The pressure at which NbP (I4_1md) reaches a given elastic constant C33

For NbP (I4_1md), the question is which pressure brings the elastic constant C33 to 297.63 GPa, within 3.00 GPa. Runs with PET-OMAD-S in UPET 0.3.1 settle it. Only a discrete set of settings can be examined here, namely 0, 3, 6 and 12 GPa.

A first calculation at 0 GPa yields 237.17 GPa. The first run used a setting at one end of the available range, and its value came out too low. Only the settings on one side of it therefore remain, and the next is 6 GPa, which gives 266.39 GPa. A straight line through the last two runs reaches the target at about 12.4 GPa. The nearest setting available is 12 GPa, which gives 296.82 GPa. With this result inside the tolerance, the search is complete. It took three runs.